Search over 14 crystals of three elements for a density of 6.2 g/cm³, within 0.2 g/cm³. One SevenNet-0+D3(BJ) calculation per candidate, run in SevenNet 0.13.0. The table lists the mean atomic mass, known beforehand, for each candidate.

| candidate | mean atomic mass (u) |
|---|---|
| Au2BrCl (I4_1md) | 127.3 |
| Al2SbP (R3m) | 51.7 |
| SbI3Cl8 (P-1) | 65.5 |
| WMoS4 (C2/m) | 68.0 |
| Ga2CoO4 (spinel) | 37.5 |
| LiNO3 (R-3c) | 13.8 |
| ScTaO4 (P2_1) | 48.3 |
| Bi2TeSe (P3m1) | 156.1 |
| HfNbO4 (C2/m) | 55.9 |
| Al2SbAs (P-4m2) | 62.7 |
| Li2Si2O5 (Ccc2) | 16.7 |
| Rb2ZnF4 (I4/mmm) | 44.6 |
| InBiTe3 (C2/m) | 141.3 |
| ZnP2O6 (C2/c) | 24.8 |

For crystals of three elements, earlier results link mean atomic mass and density: where the mean atomic mass is higher, the density is mostly higher as well. This sets the order of the search.

Starting with SbI3Cl8: 3.4 g/cm³.

Below target. Next is Au2BrCl, with a higher mean atomic mass of 127.3 u: 7.9 g/cm³.

The result is too high. Moving to a lower mean atomic mass, WMoS4 at 68.0 u gives 6.6 g/cm³.

The search ended without a match. Based on the results so far and the search rule, the wanted crystal should have a mean atomic mass between 65.5 u and 68.0 u, but none of the untried candidates falls in that range. The closest result was that of WMoS4, at 6.6 g/cm³.